## Finding a target band gap among crystals that contain tin

Which of 9 crystals that contain tin has a band gap of 3.1 eV, within 0.1 eV? The band gap is calculated for one candidate at a time with PBE in CP2K. All calculations start from structures that had been relaxed with PBEsol.

Known values of mean atomic mass for the candidates:

| candidate | structure | mean atomic mass (u) |
|---|---|---|
| Si2Ge3Sn | I-4m2 | 65 |
| Ge2SnN4 | Cc | 46 |
| Si4Ge5Sn | I-4m2 | 59 |
| CdSnO3 | R3c | 56 |
| SiGe2Sn3N8 | C2/m | 46 |
| SnSiO4 | C222_1 | 35 |
| ZnSnSe2 | Pm | 86 |
| AuPtSn8 | C222 | 134 |
| Hf2SnPbO6 | Amm2 | 78 |

Within crystals that contain tin, the band gap is mostly smaller where the mean atomic mass is higher. Earlier results show this trend. It guides which candidate comes next.

First candidate: SiGe2Sn3N8, with a band gap of 1.2 eV.

Too low. SnSiO4 is chosen next for its lower mean atomic mass of 35 u. The result is 3.1 eV.

That is close enough to 3.1 eV. This crystal is the one looked for.